PET-OMat-S calculations in UPET are used to find the biaxial strain in the (0001) plane at which GaFe3Bi (R-3m) has a volume per atom of 15.93 Å³, to within 0.04 Å³. Calculations can be done at -1.6, -0.8, 0, +0.8 and +1.6 % only.

The first run, at 0 %, gives 15.58 Å³.
The last result is too low, and stretching a crystal usually gives it more volume. The next run therefore uses +0.8 % and gives 15.76 Å³.
On a straight line through the last two runs, the target falls at about +1.56 %. The run at +1.6 %, closest to that, gives 15.94 Å³.
That is near enough to 15.93 Å³, so the search ends after three runs.